**Selecting from crystals that contain gallium by formation energy**

Among 9 crystals that contain gallium, we seek one whose formation energy is -0.4026 eV/atom, to within 0.0600 eV/atom. Runs in SevenNet 0.13.0 with SevenNet-0+D3(BJ) give the formation energy candidate by candidate. The table lists the volume per atom of every candidate, taken from earlier calculations.

```json
[
  {"candidate": "ScGa2Cu3O6", "structure": "C2/m", "volume per atom (Å³)": 11.7},
  {"candidate": "ZnGaTlO4", "structure": "R3m", "volume per atom (Å³)": 12.6},
  {"candidate": "Ga8Se7S", "structure": "P3m1", "volume per atom (Å³)": 24.4},
  {"candidate": "Ga2O3", "structure": "R-3c", "volume per atom (Å³)": 9.9},
  {"candidate": "Al2GaInO6", "structure": "R3", "volume per atom (Å³)": 9.8},
  {"candidate": "AlGa2Tl3TeSe5", "structure": "Cm", "volume per atom (Å³)": 28.4},
  {"candidate": "AlGaIn2O6", "structure": "Cm", "volume per atom (Å³)": 11.9},
  {"candidate": "AlGa3Sb4", "structure": "Cm", "volume per atom (Å³)": 28.9},
  {"candidate": "GaInO3", "structure": "R-3", "volume per atom (Å³)": 11.4}
]
```

The choice follows a trend seen in earlier results for crystals that contain gallium. Those with a larger volume per atom mostly have a higher formation energy.

The candidate Ga2O3 goes first and gives -1.9402 eV/atom.

That is too low, so the next candidate has a larger volume per atom: Ga8Se7S, at 24.4 Å³. It gives -0.5934 eV/atom.

From a straight line through the last two points, the target falls at a volume per atom of about 26.5 Å³. We take AlGa2Tl3TeSe5 (28.4 Å³), the nearest one left, and get -0.3820 eV/atom.

That is within the tolerance, so this crystal is the one sought. The search stops here.